For ZrHfO4 (P-4m2), the biaxial strain in the (001) plane is sought at which the electronic permittivity equals 5.460 within a tolerance of 0.005. The calculations are done with PBEsol in VASP 6.6.1. Only the settings 0, +1.5, +3 and +4.5 % are available for the runs.

Starting at 0 %, the calculation gives 5.365.

The first run, at the extreme setting, gave a value that was too low, which leaves only one direction open. The run at +3 % comes next and yields 5.417.

A straight line through the last two runs reaches the target at about +5.5 %. The nearest available setting is +4.5 %, which gives 5.461.

This lies within the tolerance of the target value, and no further runs are needed.